**Matching a set ionisation energy within a group of films with (010) faces**

We look among 12 films with (010) faces for an ionisation energy of 5.044 eV within 0.100 eV, calculating one candidate after another with revTPSS in VASP 6.6.1. The crystal structures were relaxed beforehand with PBEsol. Each candidate's band gap, taken from earlier calculations, is listed below.

| candidate | crystal structure | film | band gap (eV) |
|---|---|---|---|
| YTaO4(010) | P2_1/c | 9.9 Å | 3.73 |
| CsPbBr3(010) | Pnma | 6.8 Å | 3.68 |
| SnS(010) | Pnma | 8.0 Å | 1.15 |
| AlIn2N3(010) | Imm2 | 20.3 Å | 0.54 |
| Y2Sc2InN5(010) | Immm | 9.3 Å | 0.75 |
| Ga3SbAs2(010) | Imm2 | 18.5 Å | 0.52 |
| TaAlO4(010) | C2/c | 15.0 Å | 3.15 |
| ZrHfSe2O2(010) | – | 7 Å, Se at the surface | 0.20 |
| In3Sb2P(010) | Imm2 | 13.4 Å | 0.49 |
| Al4Ga3In2N9(010) | – | 14 Å, In at the surface | 0.33 |
| Al3SbAs2(010) | Imm2 | 18.6 Å | 0.52 |
| Pb5SeS4(010) | Immm | 8.9 Å | 0.90 |

The choice is guided by earlier results for films with (010) faces: a larger band gap mostly means a higher ionisation energy.

Start with TaAlO4(010): 6.995 eV. Above the target, so a smaller band gap is needed: Pb5SeS4(010), at 0.90 eV, gives 4.369 eV. A straight line through the last two results puts the target at a band gap of about 1.48 eV. Nearest among those left is SnS(010) (1.15 eV), which gives 5.127 eV. The result meets 5.044 eV within the tolerance, and this crystal is the one looked for.